**Mean nearest-neighbour distance of MnFe2Ni9 (P4/mmm) as a function of biaxial strain in the (001) plane**

The question here is at which biaxial strain in the (001) plane the mean nearest-neighbour distance of MnFe2Ni9 (P4/mmm) reaches 2.4577 Å, within 0.0004 Å. We answer it with calculations using PBEsol in VASP 6.6.1. Keep in mind that runs exist for -1, -0.5, 0, +0.5 and +1 % only.

A first calculation at 0 % yields 2.4566 Å. We know that stretching a crystal usually moves its atoms apart. With the value too low, the next run uses +0.5 % and gives 2.4579 Å. That is close enough to the target of 2.4577 Å, and the search ends after two runs.